Search over pressure for a set volume per atom of Si6GeSn (P-42m)

The question is which pressure brings the volume per atom of Si6GeSn (P-42m) to 21.2 Å³, within 0.1 Å³. Calculations with PBEsol in GPAW answer it. Runs are possible only at 0, 1.5, 3 and 6 GPa.

The search starts at 0 GPa. The result is 22.0 Å³.

The value so far is too high. It is known that pressure lowers the volume per atom. This points to 3 GPa. The run there gave 21.2 Å³.

This is close enough to 21.2 Å³. The search is complete.